The question here is the pressure at which In2CdSiO6 (P4/mmm) attains a lattice parameter a of 3.85 Å, within 0.01 Å, and it is answered by calculations with MACE-MPA-0 in MACE 0.3.16. Runs could be performed at 0, 4, 8 and 16 GPa and at no other settings.

At 0 GPa, the first run yields 3.95 Å. Here the value was too high, and pressure usually shortens the lattice parameters. The next setting chosen on that basis was 4 GPa, giving 3.92 Å. The last two runs, joined by a straight line, point to about 13.3 GPa. The closest available setting, 16 GPa, gives 3.85 Å. Since this is within the tolerance of the target value, the search was complete after three runs.